# Volume per atom of HfNb5N6 (C2/m) as a function of strain along [100] under uniaxial stress

The aim is to find the strain along [100] under uniaxial stress for which HfNb5N6 (C2/m) has a volume per atom of 11.168 Å³, to within 0.006 Å³. Calculations with MACE-MPA-0, carried out in MACE 0.3.16, serve this purpose. Calculations can be performed only at the following settings: -3.6, -2.4, -1.2 and 0 %.

The search begins at -3.6 %, where the result is 11.115 Å³.

The result so far is too low. The relation that stretching a crystal usually gives it more volume determines the side on which the search continues, and the calculation at -1.2 % yields 11.186 Å³.

The results at -3.6 % and -1.2 % fall on either side of the target, so the search continues at -2.4 %, which lies between them. The value obtained is 11.155 Å³.

The search ends without a setting that meets the tolerance. The target of 11.168 Å³ falls between the values obtained for -2.4 % and -1.2 %, two neighbouring settings, and the nearer result is that of -2.4 %, namely 11.155 Å³. Interpolating linearly between them gives an estimate of about -1.9 %.